### Finding the pressure that gives TiO2 (I4_1/amd) the right lattice parameter a

This search looks for the pressure that brings the lattice parameter a of TiO2 (I4_1/amd) to 3.7570 Å, to within 0.0020 Å, using Buckingham in LAMMPS 22 Jul 2025. Because runs can only be performed at 0, 3, 6, 9 and 12 GPa, the question comes down to choosing among these settings.

A first calculation at 0 GPa yields 3.7705 Å. It is known that pressure usually shortens the lattice parameters. Since the value found so far is too high, the search shifts accordingly to 6 GPa, where the result is 3.7471 Å. A linear estimate from the last two runs points to roughly 3.5 GPa, so the next run uses the nearest available setting, 3 GPa, and yields 3.7580 Å. The result sits close enough to the target to count as a hit, and the search finishes after three runs.